# Searching among crystals that contain nitrogen for a wanted band gap

Among 10 crystals that contain nitrogen, one with a band gap of 3.62 eV is wanted. Results within 0.10 eV count as a match. The band gap comes from PBE+D3 calculations in SIESTA 5.4.2, done for one candidate after another. Earlier calculations give the mean nearest-neighbour distance for every candidate. We collect them in the following table.

```
candidate          mean nearest-neighbour distance (Å)
Al5P4N (Imm2)                                    2.198
GaN (zinc blende)                                1.966
LiH2N (P4_2/ncm)                                 1.312
Zn2SiGeN4 (Pc)                                   1.861
MgSiN2 (R3m)                                     1.794
GaN (wurtzite)                                   1.964
Si3N4 (Fd-3m)                                    1.817
BaSrH3NO6 (P-6)                                  1.370
AlN (zinc blende)                                1.901
Sn3N4 (P6_3/m)                                   2.064
```

We use a trend to guide the search. For crystals that contain nitrogen, earlier results link a larger mean nearest-neighbour distance to a smaller band gap in most cases.

I started with BaSrH3NO6. The calculation gives 2.62 eV. This result is too low. So the next candidate should have a smaller mean nearest-neighbour distance. I chose LiH2N, with a mean nearest-neighbour distance of 1.312 Å. It gives 3.56 eV. The result lies within the tolerance. This crystal is the answer, found after two runs.